### Finding the biaxial strain in the (100) plane that gives ZrGePb2O6 (Amm2) a target band gap

Using PBEsol in VASP, we seek the biaxial strain in the (100) plane for which the band gap of ZrGePb2O6 (Amm2) comes to 1.98 eV, allowing a tolerance of 0.03 eV. Only the settings -3.6, -2.4, -1.2 and 0 % were available for the calculations, and any answer must be drawn from them.

The first run, at -1.2 %, gives 2.23 eV.

Since the value is too high and one point gives no direction, we try -2.4 % next, which yields 2.05 eV.

The last step went the right way but not far enough, so the next run is at -3.6 %, further on. It gives 1.90 eV.

The search ended without a match. The target of 1.98 eV lies between the results for -3.6 % and -2.4 %, which are adjacent among the available settings, yet both miss it by more than the tolerance. The nearest result is 2.05 eV, for -2.4 %, and linear interpolation places the target at about -3.0 %.